Biaxial strain in the (001) plane that gives HfTiO4 (P-42_1m) the wanted volume per atom

The goal is a volume per atom of 11.33 Å³ for HfTiO4 (P-42_1m), within 0.01 Å³. The setting varied is the biaxial strain in the (001) plane. Calculations use r2SCAN in VASP 6.6.1. Calculations are restricted to the settings -0.5, 0, +0.5 and +1 %.

The search starts at 0 %. The result is 11.41 Å³. The current value is too high. It is known that stretching a crystal usually gives it more volume. The search therefore moves to -0.5 %, which gives 11.32 Å³.

The result is close enough to the target. The search finishes after two runs. An interpolation between the runs puts the exact value of 11.33 Å³ at about -0.444 %.